Which of 11 crystals of four elements has a shear modulus of 34 GPa, to within 1 GPa? We calculate the shear modulus with GFN1-xTB in tblite, one candidate at a time. Earlier calculations give the following values of mean nearest-neighbour distance for the candidates.

```
candidate,mean nearest-neighbour distance (Å)
AlIn2As2P5 (R3m),2.3727
HfSi4GeN8 (R3m),1.8910
HfSi4GeN8 (I-4),1.7803
AlGa5As5P (Pm),2.4586
AlGaIn4P6 (P3m1),2.4916
AlGa2In3P6 (P31m),2.4352
Ga5InAs3P3 (Pm),2.4441
Al5GaSbP5 (Cm),2.3973
AlGaAsP (I2_12_12_1),2.4040
Si5Ge3SnC3 (Pm),2.0894
ZrSi4GeN8 (P1),1.7754
```

A useful guide comes from earlier results for crystals of four elements. Those with a larger mean nearest-neighbour distance mostly have a lower shear modulus, so we pick candidates with this in mind.

1. We begin with Ga5InAs3P3, for which the calculation gives 31 GPa.
2. The result is below the target. We therefore try AlGaAsP, with a smaller mean nearest-neighbour distance of 2.4040 Å, and obtain 34 GPa.

The search is finished, since this crystal comes close enough to 34 GPa. It took two runs.